For Al3B5N8 (Amm2), the aim is a minimum direct gap of 3.194 eV, within 0.005 eV, by adjusting the pressure. Each run is calculated with r2SCAN+D3(BJ) in VASP. No settings other than 0, 2, 4 and 6 GPa were accessible to the calculations.

The first run, at 0 GPa, gives 3.090 eV. The first run, at the extreme end of the available settings, gives a value below the target, so only the settings on one side remain. The next is 4 GPa, which gives 3.197 eV. This is close enough to the target, and two runs suffice.